We seek, among 11 crystals that contain tellurium, one with a Young's modulus of 51 GPa (tolerance 1 GPa). Candidates are calculated one by one with Stillinger-Weber in LAMMPS. For reference, earlier calculations provide the mean nearest-neighbour distance of every candidate:

| candidate | structure | mean nearest-neighbour distance (Å) |
|---|---|---|
| CdHg2Te2S | Imm2 | 2.6779 |
| Cd5Te4Se | R3m | 2.7442 |
| Hg5Te4Se | Cm | 2.7338 |
| Hg4Te2SeS | P1 | 2.6285 |
| Zn3CdTe2Se2 | Pm | 2.5246 |
| Zn4Te3Se | P-43m | 2.5430 |
| Hg5Te2Se3 | R3m | 2.6657 |
| Cd4TeS3 | Pmm2 | 2.5642 |
| ZnCd3TeSe2S | Amm2 | 2.5614 |
| Hg5TeSe2S2 | C222 | 2.6073 |
| ZnCd3Hg4Te8 | Cm | 2.7580 |

In earlier results for crystals that contain tellurium, the mean nearest-neighbour distance and Young's modulus mostly move in opposite directions, a larger mean nearest-neighbour distance going with a lower Young's modulus. This shapes the choice.

1. We begin with Zn3CdTe2Se2, which gives 74 GPa.
2. Too high. We therefore take Hg5Te2Se3, whose mean nearest-neighbour distance is larger (2.6657 Å), and obtain 44 GPa.
3. A linear estimate from the last two results gives a mean nearest-neighbour distance of roughly 2.6328 Å. The closest remaining candidate is Hg4Te2SeS, at 2.6285 Å, which gives 45 GPa.
4. Since the value falls short of the target, we choose a smaller mean nearest-neighbour distance: Hg5TeSe2S2 (2.6073 Å), which gives 52 GPa.

We have found the crystal matching 51 GPa, after four runs.